Task: among 9 crystals that contain silver, find one with an elastic constant C12 of 46 GPa ± 3 GPa. Candidates are calculated one by one with PBEsol in the unnamed code. The table below lists the formation energy for each candidate, as obtained in earlier calculations.

```
candidate	structure	formation energy (eV/atom)
LaAgSeO	P3m1	-1.658
CuAgPt	half-Heusler	0.301
Rb5AgTe3	P-62m	-0.759
InAg2Sn	P4/mmm	0.030
AgPdSnSb	P3m1	-0.262
Ga2AgAsSe2	I-4m2	-0.357
InCd2AgSe4	I-42m	-0.468
Al2CuAgTe4	I-42m	-0.275
CuAg7	Fm-3m	0.046
```

Earlier results for crystals that contain silver show that those with a higher formation energy mostly have a higher elastic constant C12. This trend, which holds for crystals that contain silver, was used to guide the choice.

The first candidate is Ga2AgAsSe2. Its elastic constant C12 comes out as 31 GPa. This is too low, so a crystal with a higher formation energy is taken next: AgPdSnSb, with -0.262 eV/atom. It gives 86 GPa. The value exceeds the target. A lower formation energy is chosen, that of Al2CuAgTe4 (-0.275 eV/atom), giving 47 GPa. With this result the search ends, since this crystal is the one being looked for.